### Finding a crystal with a given maximum lasting d-shell moment among crystals that contain silicon

Which of 14 crystals that contain silicon has a maximum lasting d-shell moment of 0.110 μB, within 0.006 μB? To find out, we calculate the maximum lasting d-shell moment with PBEsol+DMFT in w2dynamics 1.1.5 on the bands of Quantum ESPRESSO 7.5, one candidate at a time. Keep in mind that a different method, r2SCAN, was used to relax the crystal structures before these calculations were done. The DMFT results are for the paramagnetic state at 600 K.

Before starting, it helps to look at the maximum instantaneous d-shell moment of the candidates, which earlier calculations have already provided.

```
candidate      structure  max. instantaneous moment of a d shell (μB)
ZrTaVSi6              P2                                          1.9
Ti2WSi2           P4/mbm                                          1.6
Ni5SiAs           P4/mmm                                          1.0
TiWSi2O8            Imm2                                          1.4
LiCoIrSi           F-43m                                          1.3
NbSi                Cmcm                                          1.7
NiSiGe      half-Heusler                                          1.0
NiSi           rock salt                                          1.0
PdPtSi      half-Heusler                                          0.8
RuSi                Pnma                                          1.4
ZrTiSi             P-62m                                          1.6
TiSi                Cmcm                                          1.6
NiPd2RuSi4            Pm                                          1.4
Ni4Si5Ge3          P-43m                                          1.0
```

Earlier results for crystals that contain silicon show that those with a larger maximum instantaneous d-shell moment mostly have a larger maximum lasting d-shell moment. We used this to guide our choice of candidates.

1. The calculation for NiSi, the first candidate, gives 0.024 μB.
2. This is too low, so we next take a crystal with a larger maximum instantaneous d-shell moment: TiWSi2O8, whose maximum instantaneous d-shell moment is 1.4 μB. It gives 0.925 μB.
3. This is too high, so we next take a crystal with a smaller maximum instantaneous d-shell moment: LiCoIrSi, whose maximum instantaneous d-shell moment is 1.3 μB. It gives 0.112 μB.

This crystal fulfils the target of 0.110 μB. It is the one we were looking for, found after three runs.